To find the biaxial strain in the (001) plane at which the minimum direct gap of Cd2As3I (C2/c) comes to 0.94 eV, give or take 0.02 eV, I did a series of PBE runs in CP2K. All structures come from an earlier relaxation with PBEsol. The only settings available for runs are 0, +1.5, +3 and +4.5 %.

The first run, at +4.5 %, gives 0.77 eV. The next run uses +1.5 % and gives 1.08 eV. I chose it because the first run, made at the extreme setting, gave a result that was too low, so only settings on one side were left. The linear estimate from the last two points is about +2.9 %. I ran the closest available setting, +3 %, and got 0.93 eV. That is close enough to 0.94 eV, so I ended the search here.